Among 12 crystals that contain aluminium, one is sought whose minimum direct gap equals 3.243 eV within 0.100 eV. The candidates are calculated one after the other with TPSS in VASP.

Earlier calculations give the following values of formation energy for the candidates.

| candidate | structure | formation energy (eV/atom) |
|---|---|---|
| Rb2KAlF6 | Fm-3m | −3.1792 |
| Al2In2SbAs3 | Pm | −0.2559 |
| Rb2AlAuF6 | Fm-3m | −2.5788 |
| AlGaO3 | R3m | −1.9470 |
| Al3GaOs2 | C2 | −0.4790 |
| Sc2AlInN4 | R3m | −1.2083 |
| Al7GaN8 | Pmm2 | −1.3482 |
| Al3P2N | Imm2 | −0.7658 |
| AlInAsP | P3m1 | −0.3358 |
| ZnAl4CdO8 | F-43m | −2.6044 |
| YAlO3 | I4/mcm | −3.4246 |
| AlSb | wurtzite | −0.1257 |

The choice is guided by earlier results for crystals that contain aluminium: where the formation energy is higher, the minimum direct gap mostly takes a smaller value.

1. The search begins with Al3GaOs2. Its minimum direct gap is calculated to be 0.968 eV.
2. As the value falls short of the target, the next candidate should have a lower formation energy. This is AlGaO3, at −1.9470 eV/atom, which gives 2.694 eV.
3. The last two results suggest, by a linear estimate, a formation energy of about −2.4139 eV/atom. Rb2AlAuF6 is closest among those left, at −2.5788 eV/atom. It yields 1.490 eV.
4. The result for Rb2AlAuF6 moved away from the target, contrary to the rule of thumb. The formation energy is therefore not all that determines the result. The search continues. Since the value is too low, a candidate with a lower formation energy is chosen, namely YAlO3 (−3.4246 eV/atom). The calculation gives 3.729 eV.
5. The last two results, joined by a straight line, point to a formation energy of about −3.2410 eV/atom. The nearest candidate left is Rb2KAlF6 (−3.1792 eV/atom), which gives 6.936 eV.
6. Against the rule of thumb, the result for Rb2KAlF6 lies further from the target. Evidently the formation energy does not account for everything, and the search goes on. To lower the result, the search moves to a higher formation energy: ZnAl4CdO8, with −2.6044 eV/atom, gives 3.244 eV.

This lies within the tolerance, and the crystal is accordingly the one sought.